At what pressure does the c-axis product of resistivity and mean free path of CuPt (R-3m) reach 14.355 ×10⁻¹⁶ Ω m², to within 0.040 ×10⁻¹⁶ Ω m²? Calculations with PBE in VASP 6.6.1 answer the question. The crystal structures had already been relaxed with PBEsol before these calculations were made. Only certain settings are open to the calculations here, namely 0, 5, 10, 15 and 20 GPa.

A first calculation at 0 GPa comes out at 14.847 ×10⁻¹⁶ Ω m².

The search began at an extreme setting, and the result came out too high. That leaves settings on one side only. Trying 10 GPa next gives 14.345 ×10⁻¹⁶ Ω m².

That lies within the tolerance, and no further runs are needed.